Which of 12 crystals of space group P3m1 that contain arsenic has a volume per atom of 26.46 Å³, to within 0.40 Å³? To answer this, candidates are calculated one after another with r2SCAN in the unnamed code. Known values of the mean atomic mass are listed for each candidate in the table below.

<table>
<tr><th>candidate</th><th>mean atomic mass (u)</th></tr>
<tr><td>GaInAsN</td><td>68.4</td></tr>
<tr><td>AlGa2In3As6</td><td>80.0</td></tr>
<tr><td>AlGa3As3N</td><td>59.4</td></tr>
<tr><td>ScGaAs2</td><td>66.1</td></tr>
<tr><td>In6As5P</td><td>91.2</td></tr>
<tr><td>AlIn3As3N</td><td>76.3</td></tr>
<tr><td>Ga2InSbAs2</td><td>87.6</td></tr>
<tr><td>Ga2BSbAs2</td><td>70.3</td></tr>
<tr><td>ScAlIn4As5N</td><td>76.7</td></tr>
<tr><td>GaIn2SbAs2</td><td>95.2</td></tr>
<tr><td>Ga6AsP5</td><td>54.0</td></tr>
<tr><td>B2AsN</td><td>27.6</td></tr>
</table>

For crystals of space group P3m1 that contain arsenic, earlier results indicate that the volume per atom is mostly larger where the mean atomic mass is higher. This trend is used to choose the next candidate. AlIn3As3N is calculated first. Its volume per atom is 23.58 Å³. This is too low, so a crystal with a higher mean atomic mass is taken next. The choice is Ga2InSbAs2, with a mean atomic mass of 87.6 u, and it gives 26.74 Å³. It is thus the crystal that was sought, and the search ends here.